### Search over biaxial strain in the (100) plane for a target volume per atom of Al4Sb2AsP (Cm)

I wanted to find the biaxial strain in the (100) plane at which the volume per atom of Al4Sb2AsP (Cm) reaches 25.15 Å³, within 0.07 Å³, using PBEsol calculations in VASP 6.6.1. In this setup, runs are possible only at -1, 0, +1 and +2 %.

I started at 0 % and obtained 25.32 Å³.

At this point the result is too high. I know that stretching a crystal usually gives it more volume, so the next setting to try is -1 %. It gave 24.95 Å³.

I found no setting that gives 25.15 Å³ within the tolerance. The settings -1 % and 0 % are adjacent, and their results lie on either side of the target without reaching it. Of the two, 0 % comes closest with 25.32 Å³. Interpolating linearly, the target would be reached at about -0.5 %.